For YFeO3 (P6_3/mmc), we vary the biaxial strain in the (0001) plane until the volume per atom matches 13.050 Å³ within 0.020 Å³. All runs use r2SCAN in VASP 6.6.1. The available settings are limited to 0, +1.5, +3 and +4.5 %.

A first run at 0 % gives a value of 12.644 Å³.

We know that stretching a crystal usually gives it more volume. As the present value is too low, the search continues with +3 % and obtains 12.926 Å³.

The last two runs define a straight line that meets the target at about +4.3 %. We therefore calculate at +4.5 %, the nearest option, which gives 13.055 Å³.

This lies within the tolerance of the target, and the search ends here.